Search over share of As replaced by Sb for a wanted lattice parameter a of GaIn3As3P (Pmm2)

The question was at which share of As replaced by Sb the lattice parameter a of GaIn3As3P (Pmm2) reaches 4.2481 Å, within 0.0100 Å. It was answered by calculations with PET-OMAD-S in UPET. Runs can only be carried out at the following settings: 0, 33.3, 66.7 and 100 %.

A first run was made at 0 % and gave 4.1886 Å. Since the first run already used an extreme setting and its value came out too low, the search could only continue in one direction. The next run was made at 66.7 %, which gave 4.3212 Å. From a straight line through the last two runs, the target is expected at about 30 %. The closest available setting is 33.3 %, and it gave 4.2516 Å. With this result the target of 4.2481 Å is reached within the tolerance, and the search was ended after three runs.